At which pressure does Ta5NbN6 (Cm) have a lattice parameter c of 5.12 Å, within 0.01 Å? The calculations below, done with PBE in VASP, answer this. Runs are possible only at 0, 5, 10 and 20 GPa.

The first run, at 0 GPa, gives 5.23 Å.

The value so far is too high. Since pressure usually shortens the lattice parameters, the next run was 10 GPa, which gave 5.18 Å.

A linear estimate through the last two runs gives about 22.0 GPa. 20 GPa is the nearest setting there, with 5.13 Å.

That is within the tolerance of the target, so the search ends here.

The runs above, in the order they were done:

| pressure (GPa) | c (Å) |
|---|---|
| 0 | 5.23 |
| 10 | 5.18 |
| 20 | 5.13 |